## Targeting a prescribed lattice parameter c of Zr2InCo2 (P4/mbm) via the share of Zr replaced by Na

The target is a lattice parameter c of 3.2874 Å ± 0.0080 Å for Zr2InCo2 (P4/mbm). The share of Zr replaced by Na is varied and each setting is evaluated with PBE in VASP 6.6.1. Calculations are available only at the following settings: 0, 8.33, 12.5 and 25 %.

Starting at 8.33 %, the calculation returns 3.3253 Å. This is above the target. A second run at 25 % establishes the direction and gives 3.4449 Å. A linear fit to the two most recent results places the target near 3.0 %. At 0 %, the nearest setting available, the result is 3.2921 Å. This lies within the tolerance, and the search ends.